At what strain along [010] under uniaxial stress does the mean nearest-neighbour distance of Rh2Sn (Pnma) come to 2.6774 Å? A result within 0.0010 Å is accepted, and each run is made with PET-OMat-S in UPET 0.3.1. Calculations can be carried out at the following settings only: -1, 0, +1 and +2 %.

The search is begun at +1 %, where 2.6804 Å is found. The next setting is fixed by the observation that stretching a crystal usually moves its atoms apart. As the present value is too high, the run is made at 0 %. It gives 2.6737 Å. The search is ended without success. Although 2.6774 Å is bracketed by the results for 0 % and +1 %, both lie outside the tolerance. The best available setting is +1 %, with 2.6804 Å, while interpolation suggests that the target would be reached at about +0.6 %.